We searched 12 crystals that contain silicon for a shear modulus of 131.21 GPa within 3.00 GPa, calculating one candidate at a time with SevenNet-0 in SevenNet.

Below are the volumes per atom of the candidates, as found in earlier calculations.

```
candidate          structure  volume per atom (Å³)
ZrTaSi4                 Amm2                 15.99
ZrSi5Ge3C3              P3m1                 16.35
HfNiSi          half-Heusler                 16.30
SiO2                    C2/m                  8.52
Si4Ge5Sn                Imm2                 23.20
Hf2SiSnO8              I-4m2                 12.17
W3MoSi7Ge               I4mm                 13.89
Zr2Hf2SiGe3O16         P-4m2                 11.82
Mn5CoSi6                Immm                 13.68
TiNbSiGe                  Pm                 15.86
Ba3SiO                 Pm-3m                 32.57
CdSiSbN                 P3m1                 21.00
```

The choice is guided by earlier results for crystals that contain silicon: where the volume per atom is larger, the shear modulus is mostly lower.

1. The search begins with Hf2SiSnO8, at 61.55 GPa.
2. Below the target, hence SiO2 next, whose volume per atom of 8.52 Å³ is smaller. Result: 130.29 GPa.

The target, 131.21 GPa, is met within tolerance, so the search ends with this crystal after two runs.